**Which of the crystals of four elements has the wanted transverse speed of sound**

Search among 12 crystals of four elements for a transverse speed of sound of 2.172 km/s, tolerance 0.090 km/s. Each candidate run separately with PET-OMAD-S in UPET.

Mean atomic mass is already known for every candidate. Listed below.

| candidate | structure | mean atomic mass (u) |
|---|---|---|
| Al6GaBAs8 | P-42m | 52.61 |
| Na2LiCo3O6 | C2/m | 27.14 |
| Cu3AgGe2S6 | P1 | 53.01 |
| Nb2Ge2SnC | I-4m2 | 76.97 |
| Ga2In3As4P | Imm2 | 81.46 |
| In6SbAsP4 | C222 | 84.12 |
| GeSn2Pb4C | P-4m2 | 143.86 |
| Zn2CdSe2S | Cm | 72.20 |
| RbKMg2F6 | Fm-3m | 28.72 |
| AlGaPN | P3m1 | 35.42 |
| Zn4TeSeS2 | I-42m | 66.53 |
| YSc2In3N6 | I4mm | 50.61 |

Earlier results on crystals of four elements: as the mean atomic mass rises, the transverse speed of sound mostly falls. A higher mean atomic mass usually means a lower transverse speed of sound. This guides which candidate to try.

First candidate: Ga2In3As4P. Transverse speed of sound: 2.333 km/s. Over target, so higher mean atomic mass next. Candidate In6SbAsP4, mean atomic mass 84.12 u. Result: 2.259 km/s. The crystal we looked for is found. The search ends.